Question: which of 15 crystals of three elements has a minimum direct gap of 3.373 eV, within 0.100 eV? Minimum direct gap was calculated one candidate at a time with r2SCAN in GPAW 26.7.0. Structures were not relaxed at this level but taken from a PBE+D3(BJ) relaxation. Candidates with their known mean atomic mass:

\begin{tabular}{lrr}
\hline
candidate & structure & mean atomic mass (u) \\
\hline
BiIO & P4/nmm & 117.3 \\
W2TeS3 & P3m1 & 98.6 \\
MoSeS & P-6m2 & 69.0 \\
W2TeSe3 & Pmc2\_1 & 122.0 \\
Sn2Se3S & P3m1 & 84.4 \\
HfSnSe4 & C2/m & 102.2 \\
LiScBr4 & Cmmm & 61.9 \\
NbS2Cl2 & C2/m & 45.6 \\
Mo2SeS3 & P3m1 & 61.2 \\
LiAlBr4 & Cmmm & 58.9 \\
Si2CO2 & I-4m2 & 20.0 \\
NaGaBr4 & Cmcm & 68.7 \\
In4Se3S & P3m1 & 91.0 \\
W2SeS3 & P3m1 & 90.5 \\
HfI2F2 & Cmmm & 94.1 \\
\hline
\end{tabular}

The choice is guided by earlier results for crystals of three elements, where a higher mean atomic mass mostly came with a smaller minimum direct gap. Starting with MoSeS, the minimum direct gap comes out as 0.936 eV. Too low, so next a crystal with a lower mean atomic mass: NbS2Cl2 (45.6 u), which gives 1.576 eV. Too low. Moving to a lower mean atomic mass, I ran Si2CO2 (mean atomic mass 20.0 u) and got 3.381 eV. That is close enough to 3.373 eV to be within the tolerance, so this crystal is the one sought.